The target is a substitution energy of 1.36 eV, within 0.10 eV, and the candidates are 11 point defects in crystals that contain iridium. Calculations with SevenNet-0 in SevenNet 0.13.0 are run for one candidate after another. For each candidate, the distance to the site's neighbours is already known from previous calculations and is listed below.

| candidate | crystal structure | defect | mean distance to neighbours (Å) |
|---|---|---|---|
| PtIrO4 | P-42_1m | N-doped, cell of 24 atoms | 1.940 |
| Lu2AgIrBi2 | R3m | Co-doped, cell of 24 atoms | 2.812 |
| IrRu | R-3m | Pt-doped, cell of 32 atoms | 2.772 |
| CoIrSi4 | P4/mmm | Pt-doped, cell of 24 atoms | 2.515 |
| Ir5Sn7 | I4mm | Pt-doped, cell of 36 atoms | 2.814 |
| Ir3W | P6_3/mmc | Mo-doped, cell of 24 atoms | 2.759 |
| LiIr | WC type | Co-doped, cell of 36 atoms | 2.660 |
| TiIr3 | Cu3Au type | V-doped, cell of 32 atoms | 2.688 |
| IrRuO4 | Cmmm | N-doped, −1.5% biaxial strain in the (100) plane, cell of 24 atoms | 1.915 |
| Ti3Ir | Pm-3n | Pt-doped, cell of 32 atoms | 2.820 |
| BaIr2B2 | I4/mmm | C-doped, cell of 25 atoms | 2.084 |

For point defects in crystals that contain iridium, earlier results indicate that the substitution energy is mostly lower where the distance to the site's neighbours is larger. The search uses this to decide which candidate to try.

For the first candidate, Pt-doped Ir5Sn7, the calculation gives -0.50 eV.

Because the value is too low, the search turns to N-doped PtIrO4, which has a smaller distance to the site's neighbours (1.940 Å). The calculation gives 2.73 eV.

Since the value is too high, a candidate with a larger distance to the site's neighbours is chosen next. This is Pt-doped CoIrSi4, whose distance to the site's neighbours is 2.515 Å, and its result is 0.00 eV.

Since the value is too low, a candidate with a smaller distance to the site's neighbours is chosen next. This is C-doped BaIr2B2, whose distance to the site's neighbours is 2.084 Å, and its result is 1.43 eV.

With this result inside the tolerance, the crystal is identified, and the workflow stops after four runs.